Finding a target density among crystals of space group I4/mmm

Which of 9 crystals of space group I4/mmm has a density of 11.55 g/cm³, within 0.20 g/cm³? We calculate the density with RPBE in VASP, one candidate at a time.

Each candidate has a known mean atomic mass, as follows:

| candidate | mean atomic mass (u) |
|---|---|
| Sc2SO2 | 30.8 |
| LaFe2Ge2 | 79.2 |
| Zr2Ti3N5 | 39.6 |
| Sc2TeO2 | 49.9 |
| TaSi2 | 79.0 |
| LaFe2P2 | 62.5 |
| Hf2Cd | 156.5 |
| Sc2SeO2 | 40.2 |
| LaFe2Si2 | 61.4 |

We use a trend from earlier results. In crystals of space group I4/mmm, the density is mostly higher when the mean atomic mass is higher. We start with TaSi2. The result is 8.78 g/cm³. Too low. We move to a higher mean atomic mass and pick Hf2Cd, whose mean atomic mass is 156.5 u. This gives 11.48 g/cm³. The result is within the tolerance of the target. We have found the crystal.